Calculations with PBEsol, carried out in VASP 6.6.1, were used to determine the share of Te replaced by S at which the density of Mg3CdTe3Se (Pmm2) equals 3.94 g/cm³ within 0.05 g/cm³. Calculations are available only at the following settings: 0, 33.3, 66.7 and 100 %.

The run at 0 %, the first of the series, gives 4.22 g/cm³. The search began at the end of the range of settings. That result exceeded the target, which leaves settings in only one direction. Accordingly, 33.3 % followed, with a result of 3.97 g/cm³. As the result falls within the tolerance, the search is complete.